### Finding a crystal with a target elastic constant C11 among crystals that contain copper

Among 13 crystals that contain copper, we look for one whose elastic constant C11 comes to 92.5 GPa, with a tolerance of 7.0 GPa. We compute the elastic constant C11 candidate by candidate, using SevenNet-0 in SevenNet.

Each candidate's volume per atom is known from earlier calculations. The values are as follows.

| candidate | volume per atom (Å³) |
|---|---|
| CuSbTe2 (P-4m2) | 33.07 |
| TiAl8CoCu2 (P422) | 15.07 |
| ZnCu2SiO4 (P-3m1) | 10.91 |
| Hf2CoCu (P4/mmm) | 16.16 |
| NiCuSn (P3m1) | 17.04 |
| Nb2Cu3Ag (P3m1) | 15.49 |
| MgZnCu2O4 (P3m1) | 11.97 |
| GaCuS2 (P3m1) | 19.39 |
| LuCuO3 (cubic perovskite) | 10.50 |
| GdCu (CsCl type) | 21.60 |
| TaCuW2 (P4mm) | 15.48 |
| Al2CuPtRu2 (P4/mmm) | 13.82 |
| Ga4NiCu4Pt (P4mm) | 13.64 |

The choice follows a trend from earlier results. In crystals that contain copper, the elastic constant C11 is mostly lower when the volume per atom is larger. Our first calculation treats ZnCu2SiO4 and gives an elastic constant C11 of 184.2 GPa. To bring the result down, we look for a crystal with a larger volume per atom. NiCuSn, at 17.04 Å³, gives 101.9 GPa. Since the last value is too high, the next candidate is GdCu, with a larger volume per atom of 21.60 Å³. We obtain 94.3 GPa. The search stops here, after three runs, because this crystal meets the target closely enough.